The task is to find the pressure at which MgZn2O3 (Imm2) has a mean nearest-neighbour distance of 1.8941 Å, to within 0.0040 Å, using calculations with r2SCAN in VASP. For this task, the runs have been set up at 0, 5, 10, 15 and 20 GPa and at no other settings.

At 0 GPa, where we start, the calculation gives 1.9661 Å. Our current result is too high, and we know that pressure usually brings the atoms closer together. This tells us which side of the range to search, and the next run, with 10 GPa, gives 1.9249 Å. The direction was right, the distance too small. Going on to 20 GPa, we get 1.8927 Å. Since the value now falls within the tolerance, no further runs are needed, and the search finishes after three runs.